### MgZnCdS3 (P3m1): finding the biaxial strain in the (0001) plane that gives a chosen volume per atom

At which biaxial strain in the (0001) plane does the volume per atom of MgZnCdS3 (P3m1) come to 22.85 Å³, within 0.05 Å³? I answered this with PET-OMat-S+D3(BJ) calculations in UPET. The available settings are -1.2, 0, +1.2 and +2.4 %. No runs are possible between or beyond these values.

My first run was at 0 %. It gave 22.23 Å³. At this point the result was too low. It is known that stretching a crystal usually gives it more volume, and that told me which side to search on. The next setting was +2.4 %, with a result of 22.88 Å³. Since this lies within the tolerance, no further runs were needed. The search took two runs in total.